## A search over crystals of space group Cm that contain oxygen for a given band gap

Using PW91 in SIESTA, the band gap of 11 crystals of space group Cm that contain oxygen is calculated one at a time until one comes to 0.96 eV, within 0.09 eV. I should mention that the geometries were relaxed with PBE before these calculations were done. Here are the candidates with their mean atomic masses, which are known in advance:

```
candidate   mean atomic mass (u)
MgZnSn2O6                     42
MgZnO2                        30
ZnCdSn2O6                     51
AlInO3                        38
AlGa3O6                       33
ZnCuSn2O6                     46
ScGa3O6                       35
Ga3InO6                       42
ZnSn2PbO6                     61
TaNb2CO2                      68
In2Cd3GeO8                    55
```

What helps here is that, for crystals of space group Cm that contain oxygen, earlier results show a higher mean atomic mass mostly going with a smaller band gap. I picked candidates on that basis.

The first candidate was ScGa3O6, with a band gap of 2.43 eV. Too high, so the search moved to a higher mean atomic mass. The next candidate, In2Cd3GeO8 with 55 u, gave 0.30 eV. From the two latest results, a straight line suggests a mean atomic mass of roughly 49 u. Among the remaining candidates, ZnCdSn2O6 is closest with 51 u. Its result was 1.00 eV. Since that is close enough to 0.96 eV, this crystal is the one the search was meant to find, and the search ends after three runs.